Searching among crystals that contain cobalt for a prescribed maximum zone-centre phonon frequency without LO shift

Which of 8 crystals that contain cobalt has a maximum zone-centre phonon frequency without LO shift of 228.25 cm⁻¹, within 5.00 cm⁻¹, is examined here with PBEsol in VASP, the maximum zone-centre phonon frequency without LO shift being calculated for one candidate at a time.

For all candidates the mean atomic mass is available beforehand, as given below.

| candidate | structure | mean atomic mass (u) |
|---|---|---|
| NbCoIrRu | Pmmm | 111 |
| CoNi | CsCl type | 59 |
| MnAlCo2 | Heusler | 50 |
| CoAuSn | I4/mmm | 125 |
| AlCoRu | I4mm | 62 |
| CoAg | CsCl type | 83 |
| CoNiMo2 | Pmmm | 77 |
| Fe2CoGe | F-43m | 61 |

For crystals that contain cobalt, it is known from earlier results that the maximum zone-centre phonon frequency without LO shift is mostly lower where the mean atomic mass is higher. This relation served as a guide in the search.

The first candidate is MnAlCo2, for which a maximum zone-centre phonon frequency without LO shift of 359.73 cm⁻¹ is obtained. The result lies above the target. Accordingly, CoAuSn, whose mean atomic mass of 125 u is higher, is calculated next and gives 223.02 cm⁻¹. The value is too low, and CoAg, having a lower mean atomic mass of 83 u, is therefore examined. It gives 226.88 cm⁻¹. This crystal meets the target within the tolerance and is thus the one being looked for.